The aim was to find the share of In replaced by Al at which the mean nearest-neighbour distance of GaIn4P5 (R3m) reached 2.4038 Å, within 0.0020 Å. This was determined by calculations with GFN1-xTB in tblite. Runs were possible only at the following settings: 0, 50, 87.5 and 100 %.

The initial setting was 50 %, for which 2.4256 Å was obtained. Being too high, the result called for a second run, since one run alone did not indicate the direction. At 87.5 %, the value was 2.4095 Å. The direction of the last step was correct, but the target had not yet been reached. A run at 100 % gave 2.4038 Å. As this was within the tolerance, the search stopped at that point.